The aim was to find which of 14 crystals of three elements had an elastic constant C33 of 70.5 GPa, within 10.0 GPa. The elastic constant C33 was calculated for one candidate at a time with PBE in VASP.

Before the search, the volume per atom of each candidate was already known from earlier calculations:

<table>
<tr><th>candidate</th><th>structure</th><th>volume per atom (Å³)</th></tr>
<tr><td>NaAgCl2</td><td>R-3m</td><td>22.6</td></tr>
<tr><td>Al3PN2</td><td>P3m1</td><td>13.5</td></tr>
<tr><td>ScAlN2</td><td>R3m</td><td>12.6</td></tr>
<tr><td>BeGeAs2</td><td>I-42d</td><td>20.3</td></tr>
<tr><td>ZnPbS2</td><td>R-3m</td><td>21.4</td></tr>
<tr><td>AlInAs2</td><td>R3m</td><td>26.4</td></tr>
<tr><td>ReMoP2</td><td>P-3m1</td><td>14.4</td></tr>
<tr><td>Be2TeS</td><td>P-4m2</td><td>18.4</td></tr>
<tr><td>Zr2CuOs</td><td>P4/mmm</td><td>17.6</td></tr>
<tr><td>SrInN</td><td>P4_2/mmc</td><td>22.7</td></tr>
<tr><td>SrCdF4</td><td>P4/mmm</td><td>15.3</td></tr>
<tr><td>Al5AsP4</td><td>R3m</td><td>21.4</td></tr>
<tr><td>ZnSiN2</td><td>R3m</td><td>10.8</td></tr>
<tr><td>Cd2SeS</td><td>P-4m2</td><td>27.9</td></tr>
</table>

Among crystals of three elements, a larger volume per atom mostly went with a lower elastic constant C33 in earlier results, and the search made use of this. The search started from SrCdF4, which gave 140.2 GPa. To bring the value down, a larger volume per atom was needed. Be2TeS, with a volume per atom of 18.4 Å³, came next and gave 117.8 GPa. A linear estimate from the last two results placed the target near a volume per atom of 24.9 Å³. The closest remaining candidate was AlInAs2, at 26.4 Å³, which gave 113.3 GPa. Being too high, this pointed to a crystal with a larger volume per atom. The choice was Cd2SeS, with 27.9 Å³, and it gave 61.2 GPa. This was the crystal that had been looked for, and the search ended after four runs.